The question here is which of the 14 crystals that contain aluminium comes to a minimum direct gap of 0.735 eV, to within 0.100 eV. Calculations are done one candidate at a time, with optB88-vdW in SIESTA. The crystal structures had been relaxed beforehand with PBE, not with the method used for these calculations. The candidates and their previously known mean atomic mass are listed here.

```
candidate,structure,mean atomic mass (u)
Al5In2BN8,P3m1,30.46
Ta3Al3N8,R-3m,52.56
ScAlGaN3,Imm2,30.61
Al5Sb2P3,R3m,47.14
Al3InO6,R3,29.18
Sc4AlN5,R-3m,27.68
Y4AlN5,R-3m,45.26
AlIn4N5,R-3m,55.63
GaAlP2,P3m1,39.66
SrHfAl2O6,P4/mmm,41.61
Al5GaN6,P31m,24.06
La2YAlO6,P4/mmm,48.97
Sc4AlN5,C2/m,27.68
ScAlO3,R32,23.99
```

Among crystals that contain aluminium, a higher mean atomic mass has mostly gone with a smaller minimum direct gap in earlier results. The search used this as a guide.

La2YAlO6 is calculated first and gives 1.926 eV.

The value is above the target, so AlIn4N5 is chosen for its higher mean atomic mass of 55.63 u. Its result is 0.436 eV.

Taking the last two results as points on a straight line places the target at a mean atomic mass near 54.29 u. With 52.56 u, Ta3Al3N8 is the nearest remaining candidate. It gives 1.584 eV.

The search was closed at this point. Its rule, together with the values found so far, narrows the mean atomic mass of the crystal sought to between 52.56 u and 55.63 u. None of the candidates still untried lies within that range, and the closest result remains AlIn4N5's, at 0.436 eV.